Among 10 crystals that contain gallium, the search looks for a longitudinal speed of sound of 2.880 km/s, allowing 0.200 km/s. Each candidate is calculated separately with PBEsol in VASP 6.6.1. The table lists the volume per atom of every candidate, taken from earlier calculations.

<table>
<tr><th>candidate</th><th>structure</th><th>volume per atom (Å³)</th></tr>
<tr><td>Ga6AsN5</td><td>P31m</td><td>12.834</td></tr>
<tr><td>ScAlGa2N4</td><td>P-4m2</td><td>11.825</td></tr>
<tr><td>Al3GaSbAs3</td><td>Pmm2</td><td>24.390</td></tr>
<tr><td>Zn2AlGa2InO8</td><td>C2/m</td><td>10.747</td></tr>
<tr><td>AlGa2InO6</td><td>P-3m1</td><td>10.693</td></tr>
<tr><td>TaGaC2</td><td>P6_3mc</td><td>13.156</td></tr>
<tr><td>Al2GaN3</td><td>P-3m1</td><td>8.659</td></tr>
<tr><td>SrTiGaIr</td><td>F-43m</td><td>17.586</td></tr>
<tr><td>GaInTl2Se4</td><td>I-42m</td><td>26.269</td></tr>
<tr><td>YGaIn2N4</td><td>Pm</td><td>14.872</td></tr>
</table>

For crystals that contain gallium, earlier results link a larger volume per atom to a lower longitudinal speed of sound in most cases. Candidates are chosen with this in mind.

The calculation for Ga6AsN5 comes first and yields 6.671 km/s.

This is too high, so the next candidate has a larger volume per atom: Al3GaSbAs3, with 24.390 Å³. It gives 5.204 km/s.

The value is too high. The candidate GaInTl2Se4 has a larger volume per atom, 26.269 Å³, and its result is 2.669 km/s.

No match was found in this search. Based on the computed values and the rule used to pick candidates, the crystal sought should have its volume per atom between 24.390 Å³ and 26.269 Å³. The untried candidates all lie outside this range. GaInTl2Se4 came closest, with 2.669 km/s.